### A scan over the biaxial strain in the (100) plane to reach a wanted strain normal to the plane for YScInN3 (I4mm)

We want to find the biaxial strain in the (100) plane that brings the strain normal to the plane of YScInN3 (I4mm) to −0.754 %, give or take 0.090 %, using PET-OMAD-S in UPET. Runs can be done at -2, -1, +1 and +2 %, but not at any setting in between or beyond.

A first calculation at +1 % yields −0.540 %. Physics helps here: a crystal that is stretched in a plane usually gets thinner across it. As the current value is too high, we move to +2 %. The result is −0.994 %. The target of −0.754 % sits between the results of two neighbouring settings, +1 % and +2 %, but neither result is close enough. +1 % is the nearer of the two, with −0.540 %. Joining the two results with a straight line gives an estimate of about +1.5 %.